We look for a mean nearest-neighbour distance of 3.4846 Å, within 0.0500 Å, among 12 crystals that contain calcium. The mean nearest-neighbour distance is calculated with PBE+D3 in CP2K, one candidate at a time.

The table below gives the known mean atomic mass of each candidate.

| candidate | mean atomic mass (u) |
|---|---|
| CaCd2S3 (Cmmm) | 60.2 |
| Ca2P (R-3m) | 37.0 |
| CaCd (CsCl type) | 76.2 |
| CaGa2 (P6/mmm) | 59.8 |
| CaCu2SnSe4 (I-4) | 75.2 |
| CaGaGeH (P3m1) | 45.9 |
| Ca2Li2Mg2O5 (P-3m1) | 20.2 |
| Ca2ZnGe (Fmmm) | 54.5 |
| Ca2AgGe (P4/mmm) | 65.2 |
| CaBi3 (Cu3Au type) | 166.8 |
| Ca2NF (P-3m1) | 28.3 |
| Ca3PbO (Pm-3m) | 68.7 |

Earlier results for crystals that contain calcium show that those with a higher mean atomic mass mostly have a larger mean nearest-neighbour distance. We use this to guide the choice.

We start with Ca2P. The result is 2.8369 Å.

The result is too low. We move to a higher mean atomic mass and take CaCd (76.2 u). It gives 3.2933 Å.

This is too low, so we go to a crystal with a higher mean atomic mass. That is CaBi3, with 166.8 u. Its result is 3.5158 Å.

That is close enough to 3.4846 Å. This crystal is the one we wanted.